In this protocol the biaxial strain in the (001) plane is varied until the strain normal to the plane of GaAlAs2 (P-4m2), calculated with GFN1-xTB in tblite, matches 0.866 % within 0.200 %. Runs are available at -1.6, -0.8, +0.8 and +1.6 % and at no other setting.

The first run, at +1.6 %, gives -1.940 %. As the current result is too low and a crystal that is stretched in a plane usually gets thinner across it, the search continues on the side this indicates, with -0.8 %. That run gives 0.947 %. The target of 0.866 % is thus met within the tolerance, which concludes the search.